The aim is to find the biaxial strain in the (001) plane at which the band gap of GeO2 (rutile) reaches 3.055 eV, within 0.030 eV. This is determined by calculations with G0W0@PBE in VASP. The crystal structures used here had previously been relaxed with PBE. Of all conceivable settings, runs are possible only at -3, -1.5, 0, +1.5 and +3 %.

An initial calculation at −1.5 % resulted in 3.244 eV. Being above the target, this value calls for a second run to show which way to go. At +1.5 %, 2.903 eV was obtained. A straight line through the last two runs reaches the target at about +0.2 %. The nearest available setting, 0 %, gave 3.054 eV. This is within the tolerance of the target, and the search was ended after three runs.